### LaAlO3 (R-3c): pressure required for a specified isotopically pure lattice thermal conductivity at 300 K

For LaAlO3 (R-3c), the pressure is varied until the isotopically pure lattice thermal conductivity at 300 K reaches 8.7 W/(m K) within 0.1 W/(m K). All runs use PBEsol in Quantum ESPRESSO. Calculations can be performed at 0, 2, 4 and 8 GPa only.

The initial run is made at 0 GPa and gives 7.7 W/(m K). With the first run at an end of the range and its value too low, only one direction is left to explore. The workflow continues with 2 GPa: 8.2 W/(m K). The linear estimate from the last two runs is about 4.0 GPa. The run at 4 GPa, the closest available setting, gives 8.8 W/(m K). With this result inside the tolerance, the workflow finishes after three runs.